**Screening crystals of four elements for a target density**

The 13 crystals of four elements are searched for a density of 6.08 g/cm³, within 0.20 g/cm³, by calculating one candidate at a time with rVV10 in the unnamed plane-wave code. The candidates, with their known mean atomic mass:

| candidate | mean atomic mass (u) |
|---|---|
| TaMoTe3S (P3m1) | 115.3 |
| TiWTe2S2 (P-6m2) | 91.8 |
| AlBAsN (P3m1) | 31.7 |
| PtSn2Se3S3 (Cm) | 85.1 |
| Ti2TeSe2S (P3m1) | 68.9 |
| NbMo2SnS8 (P-6m2) | 55.0 |
| Re2W2Te7Se (P3m1) | 142.7 |
| V2Te2SeS (Cm) | 78.0 |
| TiSn2Te2S4 (C2/m) | 74.3 |
| SnPbTeSe2 (R3m) | 122.3 |
| YAlBN3 (P-3m1) | 28.1 |
| Ge4TeSe2S (Cm) | 76.0 |
| MgCd2Pb3O6 (Imm2) | 80.6 |

For crystals of four elements, earlier results link a higher mean atomic mass mostly to a higher density. The search uses this to choose candidates.

For TiWTe2S2, the first candidate, the density is 6.79 g/cm³.

This is too high, so a crystal with a lower mean atomic mass comes next: V2Te2SeS, with 78.0 u. It gives 5.67 g/cm³.

By a straight line through the last two results, the target lies at a mean atomic mass of about 83.1 u. PtSn2Se3S3 (85.1 u) is nearest and yields 5.97 g/cm³.

The value falls inside the tolerance, so the search stops with this crystal.